**The pressure that brings SiGe5 (I-4m2) to a chosen maximum zone-centre phonon frequency without LO shift**

The maximum zone-centre phonon frequency without LO shift of SiGe5 (I-4m2) should come to 399 cm⁻¹, within 1 cm⁻¹. The question is which pressure achieves this, and PET-OMAD-S calculations in UPET 0.3.1 settle it. The calculations could be run only at 0, 1.5, 3 and 4.5 GPa.

The search begins at 0 GPa, which gives 382 cm⁻¹. Starting at one end of the range gave a value below the target. The search can now only go in one direction. It continues with 1.5 GPa. The result there is 391 cm⁻¹. By a linear estimate, the target lies near 2.8 GPa. The next run uses the closest setting, 3 GPa. It returns 399 cm⁻¹. That counts as a match for 399 cm⁻¹. The search stops after three runs.

For reference, the following table collects each run from the text in its original order.

| pressure (GPa) | max. phonon at Γ, no LO shift (cm⁻¹) |
|---|---|
| 0 | 382 |
| 1.5 | 391 |
| 3 | 399 |